We search 12 crystals that contain cobalt for one whose maximum atomic spin moment equals 1.08 μB within 0.05 μB. Each candidate in turn gets a calculation with revPBE in Quantum ESPRESSO. The crystal structures come from an earlier relaxation with PBE. For each candidate, the density of states near the Fermi level is already known from earlier calculations:

| candidate | structure | DOS within 0.2 eV of the Fermi level (states/eV per atom) |
|---|---|---|
| Co2NiIr | Pmm2 | 1.023 |
| Co2NiRu | Pmm2 | 1.192 |
| FeCoMo4B4 | P4/m | 0.556 |
| AlCoNi | half-Heusler | 1.542 |
| FeCo2Te4 | C2/m | 0.732 |
| AlCo6Mo | P-6m2 | 1.129 |
| V4CoNiPt2 | Pm | 0.910 |
| Co4AgRh | P-6 | 0.820 |
| Co2NiRh | Pmm2 | 0.969 |
| VCo2Sn | Heusler | 0.966 |
| Ba2TaCoO6 | P4/mmm | 0.277 |
| CoIrBi2O6 | P4mm | 0.682 |

To choose among the candidates, the search uses what earlier results show for crystals that contain cobalt, namely that a higher density of states near the Fermi level mostly comes with a smaller maximum atomic spin moment. We begin with Ba2TaCoO6 and obtain 2.42 μB. This is too high, so the next candidate has a higher density of states near the Fermi level: AlCo6Mo, with 1.129 states/eV per atom. It gives 1.06 μB. That matches the target of 1.08 μB, and the search stops after two runs.